At which pressure does the mean nearest-neighbour distance of Ta2O5 (I4/mmm) come to 1.886 Å? We accept results within 0.002 Å. The calculations use LDA in SIESTA 5.4.2. Only the following settings are possible for the runs: 0, 2.5, 5 and 10 GPa.

We start at 2.5 GPa. The result is 1.877 Å. The result was too low, so the setting had to change. From physics, pressure usually brings the atoms closer together. This points to 0 GPa, which gave 1.887 Å. This is within the tolerance, and the search is finished.